At which biaxial strain in its plane does the band gap of CdPSe3 (single layer) reach 1.06 eV, within 0.02 eV? Calculations with LDA in Quantum ESPRESSO 7.5 answer this. All structures used here had first been relaxed with PBEsol. Calculations can be done at 0, +1, +2 and +4 % and at no other setting.

A first calculation at +4 % yields 0.88 eV. A value that is too low at the outermost setting leaves a single direction open. The search therefore continues with +1 % and obtains 1.18 eV. By a linear estimate from the last two runs, the target lies at about +2.2 %. The next run is at +2 %, the nearest available setting, and gives 1.07 eV. This agrees with 1.06 eV to within the tolerance, and the search is complete.